Target: bulk modulus of 187.34 GPa (tolerance 6.00 GPa). Candidates: 14 crystals that contain yttrium. Method: PBE, the unnamed code, one candidate per run. The volume per atom of each candidate is known from earlier calculations:

```
candidate	structure	volume per atom (Å³)
CsYZnTe3	Cmcm	37.6
YTiAl2O6	Imm2	10.0
YAlIn2	P4/mmm	23.3
Sr2YInTe5	Cmc2_1	34.9
YSc2F9	P-3m1	18.1
LaY3O6	Pm	14.5
Y3Au3Se5S	R3	27.3
YScInN3	P3m1	13.1
Y3ScHg4	Im-3m	25.0
YSc4N5	I4/mmm	12.2
YCd4BiO4	P4/mmm	19.0
YScN2	C2	13.2
LaY	P3m1	34.7
Y2ZnPt	P4/mmm	22.2
```

Trend used for selection, valid for crystals that contain yttrium: a larger volume per atom usually goes with a lower bulk modulus, according to earlier results.

1. The search starts with Y2ZnPt, which gives 78.56 GPa.
2. The result falls short of the target. The next choice, YTiAl2O6, has a smaller volume per atom of 10.0 Å³ and gives 182.88 GPa.

With 182.88 GPa, YTiAl2O6 meets the target of 187.34 GPa after two runs.